Matching a required mean nearest-neighbour distance among crystals of space group I-4m2

One at a time, candidates from 11 crystals of space group I-4m2 are calculated with r2SCAN in VASP 6.6.1 until one shows a mean nearest-neighbour distance of 2.110 Å, within 0.030 Å.

The search can draw on the mean atomic mass of each candidate, already known and given in the table below.

| candidate | mean atomic mass (u) |
|---|---|
| In3SbP2 | 88 |
| In2GeTe4 | 116 |
| TiVO4 | 27 |
| Mg3Hg2Se5 | 87 |
| LaSiGe | 80 |
| AlGa2AsP2 | 51 |
| BeCd2Te2Se | 95 |
| LaNbSi2O8 | 35 |
| GaIn2P3 | 65 |
| LiLaV2O7 | 33 |
| ScTaO4 | 48 |

Previous results for crystals of space group I-4m2 show mean atomic mass and mean nearest-neighbour distance rising mostly together, those with a higher mean atomic mass having a larger mean nearest-neighbour distance. This guides the selection.

First, Mg3Hg2Se5 is calculated. Its mean nearest-neighbour distance comes out as 2.604 Å. Too high a result calls for a lower mean atomic mass. The choice falls on ScTaO4, whose mean atomic mass is 48 u, and it gives 1.994 Å. By a linear estimate, a mean atomic mass of about 55 u should meet the target. Among the remaining crystals, AlGa2AsP2 lies nearest with 51 u. Its result is 2.385 Å. Across three runs, the search narrowed the mean atomic mass of the wanted crystal to the interval from 48 u to 51 u, as the results and the guiding rule require. The candidate list holds no untried crystal in that interval, and the search ends without a result. The closest value obtained was that of ScTaO4, 1.994 Å.